Target: a band gap of 1.5 eV, within 0.1 eV. Candidates: 11 crystals that contain gallium. Method: G0W0@PBEsol in VASP, one candidate per run. Before these calculations, all structures had been relaxed with PBEsol. The candidates and their known mean atomic masses:

```
candidate   structure  mean atomic mass (u)
ScAlGa2O6          Cm                    31
Ga4AsP3         P-4m2                    56
AlGa3AsP3         R3m                    50
AlGaO3             Pm                    29
GaInAg2O4        P2/m                    58
Sc3Al2GaN6         Cm                    29
GaInN2           P3m1                    53
GaBPN            P3m1                    31
GaAl3N4         P-43m                    26
LaAl2GaO6          R3                    36
GaAgO2           R-3m                    52
```

Among crystals that contain gallium, earlier results link a higher mean atomic mass to a smaller band gap in most cases. The search uses this. First calculated is Ga4AsP3: 1.9 eV. Above the target. Next is GaInAg2O4, whose mean atomic mass is higher at 58 u, giving 1.5 eV. This is the crystal the search was looking for.